We looked for the biaxial strain in its plane at which BSb (single layer) has a band gap of 0.36 eV, to within 0.01 eV, using PBEsol in FLEUR MaX-R8.1. The structures used here had been relaxed beforehand with PBE. Runs were only possible at 0, +1.2, +2.4 and +3.6 %.

Starting at 0 %, we obtained 0.32 eV. After the first run at the end of the range gave too low a value, the only settings left were on one side of it. We ran +1.2 % next. The result was 0.36 eV. This was within the tolerance, so the search ended after two runs.